The question is at which share of S replaced by Te the mean nearest-neighbour distance of WMoSe2S2 (Pm) reaches 2.4994 Å, within 0.0080 Å. Calculations with r2SCAN+D3(BJ) in VASP provide the answer. Calculations are available only at 0, 25, 50, 75 and 100 %, so the search is confined to these settings.

Starting at 100 %, the calculation gives 2.5915 Å.

With the first run placed at one end of the range of settings and its result too high, the remaining candidates all lay on one side, and the following run, at 75 %, gave 2.5432 Å.

The straight line connecting the two latest results crosses the target at about 52 %, and the nearest available choice, 50 %, gives 2.4984 Å.

This meets the target: at 50 % the value is 2.4984 Å, reached after three runs.